Goal: find the shear strain between [110] and [001] at which the minimum direct gap of CdSiAs2 (I-42d) reaches 0.601 eV, within 0.007 eV. Calculated with PBEsol in the unnamed code. Settings are limited to 0, +1.5, +3 and +4.5 %. Other values cannot be run.

First run at +1.5 %: 0.583 eV.

Value too low so far. Direction unknown, so tried +4.5 %. Got 0.462 eV.

Last step made it worse. Reversed to 0 %. Value: 0.602 eV.

This is within the tolerance of the target. The search ends.